Finding the right pressure for a chosen mean nearest-neighbour distance in AlNi (CsCl type)

The question here is which pressure brings the mean nearest-neighbour distance of AlNi (CsCl type) to 2.466 Å, within 0.001 Å. We answer it with r2SCAN calculations in the unnamed plane-wave code. Results can be obtained for 0, 1.5, 3 and 6 GPa and nothing in between.

At 6 GPa, the first calculation comes out at 2.454 Å. The value so far is too low. Since pressure usually brings the atoms closer together, the next setting to try is 3 GPa, which gives 2.466 Å. This is close enough to the target of 2.466 Å, and the search stops.